A search among crystals that contain palladium for a wanted value of maximum zone-centre phonon frequency without LO shift

Which of the 8 crystals that contain palladium has a maximum zone-centre phonon frequency without LO shift within 3 cm⁻¹ of 360 cm⁻¹? I calculated the candidates in turn with PET-OMAD-S, using UPET.

For guidance, the table gives the known mean atomic mass of every candidate.

<table>
<tr><th>candidate</th><th>structure</th><th>mean atomic mass (u)</th></tr>
<tr><td>TiPd2PtGe2</td><td>P2/m</td><td>100.17</td></tr>
<tr><td>PdSb</td><td>NiAs type</td><td>114.09</td></tr>
<tr><td>HfAlPd2</td><td>Heusler</td><td>104.58</td></tr>
<tr><td>TaPd</td><td>P4/mmm</td><td>143.69</td></tr>
<tr><td>LaPd2Si2</td><td>I4/mmm</td><td>81.58</td></tr>
<tr><td>PdMoGe</td><td>P4/nmm</td><td>91.67</td></tr>
<tr><td>PdSe2</td><td>Pa-3</td><td>88.12</td></tr>
<tr><td>InPd</td><td>CsCl type</td><td>110.62</td></tr>
</table>

The choice of the next candidate is guided by earlier results for crystals that contain palladium, in which a higher mean atomic mass mostly coincided with a lower maximum zone-centre phonon frequency without LO shift.

1. The first candidate is HfAlPd2, with a calculated maximum zone-centre phonon frequency without LO shift of 239 cm⁻¹.
2. That is too low, so the next candidate should have a lower mean atomic mass: LaPd2Si2, at 81.58 u. It gave 359 cm⁻¹.

With this result, the crystal sought has been found, after two runs.